## Selecting from crystals of space group P3m1 by minimum direct gap

This search covers 10 crystals of space group P3m1. It seeks a minimum direct gap of 0.51 eV (tolerance 0.10 eV) and calculates it with r2SCAN-L in VASP for one candidate at a time.

Candidates and their volume per atom, known from earlier calculations:

```
candidate,volume per atom (Å³)
Al2BAs3,19.9
MgHfN2,12.3
MgTiN2,10.9
Zr2HfSiC4,14.8
HfTi2SiC4,13.0
Zn3TeS2,22.5
Al2InAs3,24.7
Al2GaAs3,22.9
Cd3TeS2,28.7
MgZrN2,12.7
```

Guide for crystals of space group P3m1, from earlier results: a larger volume per atom mostly comes with a smaller minimum direct gap. The first candidate is HfTi2SiC4. Its minimum direct gap comes out at 1.02 eV. Above the target. A larger volume per atom is tried with Zr2HfSiC4 (14.8 Å³), which gives 1.41 eV. Zr2HfSiC4 goes the wrong way despite its volume per atom. Other factors count too, and the search continues. Since the value is too high, Zn3TeS2 follows, its volume per atom being larger at 22.5 Å³. It yields 0.58 eV. This crystal is the one looked for, found after three runs.